Searching crystals of space group P2_1/c for a given shear modulus

This entry searches 12 crystals of space group P2_1/c for a shear modulus of 45 GPa within 4 GPa, calculating one candidate at a time by PBEsol in VASP 6.6.1. I list the mean nearest-neighbour distance of each candidate as found in earlier calculations.

| candidate | mean nearest-neighbour distance (Å) |
|---|---|
| HfS2 | 2.5100 |
| IrCS4 | 1.8928 |
| Ag2Te | 2.8225 |
| LiCdN | 2.0777 |
| OsAsS | 2.3470 |
| Ca2ZrSnS6 | 2.5860 |
| LiLa2TaO6 | 2.0786 |
| ZrO2 | 2.0842 |
| RbTlBr4 | 2.8333 |
| NaSb | 3.0350 |
| MgAs2P2 | 2.3615 |
| RuAsS | 2.3263 |

For crystals of space group P2_1/c, earlier results show that a lower shear modulus mostly comes with a larger mean nearest-neighbour distance. This guides my choice among the candidates.

RbTlBr4 comes first and gives 5 GPa.

The value falls short of the target. Next comes HfS2, with a smaller mean nearest-neighbour distance of 2.5100 Å, and it gives 44 GPa.

So this is the crystal the search was meant to find.